The question here is at which strain along [11-20] under uniaxial stress the mean nearest-neighbour distance of MoSe2 (R3m) reaches 2.519 Å, within 0.001 Å. I answered it with LDA calculations in SIESTA 5.4.2. The set of possible settings is -3, -2, -1 and 0 %, and no others can be run.

The first run, at 0 %, gives 2.528 Å. So far the result is too high. Since stretching a crystal usually moves its atoms apart, the next setting should be -1 %. The run with -1 % gives 2.523 Å. A linear estimate from the last two runs puts the target near -1.8 %. The closest setting I can use is -2 %. The result there is 2.519 Å. At -2 %, the value is 2.519 Å. This counts as a match for 2.519 Å. In total, three runs were made.

The following table gives each run in the order of calculation.

| strain (%) | mean nearest-neighbour distance (Å) |
|---|---|
| 0 | 2.528 |
| -1 | 2.523 |
| -2 | 2.519 |